Looking for the strain along [001] under uniaxial stress that gives Si6GeC5 (Cm) a uniaxial stress of 1.9 GPa (within 0.5 GPa). Using PBEsol in VASP. We can compute at -1.6, -0.8, +0.8 and +1.6 % and at no other settings.

Initial setting -1.6 %. Got -5.4 GPa. Value too low at this point. More stretching needs more tensile stress, so we try +0.8 % next. The run gives 2.2 GPa.

Close enough to 1.9 GPa. Search done after two runs. Interpolated: 1.9 GPa exactly at about +0.705 %.